The task is to find the biaxial strain in the (0001) plane at which Si3Ge3N8 (P-6) has a mean nearest-neighbour distance of 1.756 Å, within 0.002 Å. I use PET-OMAD-S in UPET for the calculations. Keep in mind that the calculations cover just -1.2, 0, +1.2 and +2.4 %. Values in between were not computed.

The first calculation is at 0 %. It gives 1.766 Å.

With the value too high, I look at what we know: stretching a crystal usually moves its atoms apart. This points me to -1.2 %, and that run gives 1.756 Å.

That is close enough to 1.756 Å, and the search ends.